The target is a volume per atom of 19.9 Å³ for K2HF (P4/mmm), with a tolerance of 0.1 Å³. The biaxial strain in the (110) plane is varied, and each setting is calculated with PBEsol in CP2K. Only the values 0, +1, +2 and +3 % can be sampled in the calculations.

The search begins at +2 %, which gives 20.6 Å³.

The value so far is too high. We know that stretching a crystal usually gives it more volume. The next run therefore used 0 %. It gave 19.9 Å³.

This result lies close enough to the target of 19.9 Å³. The search stops after two runs.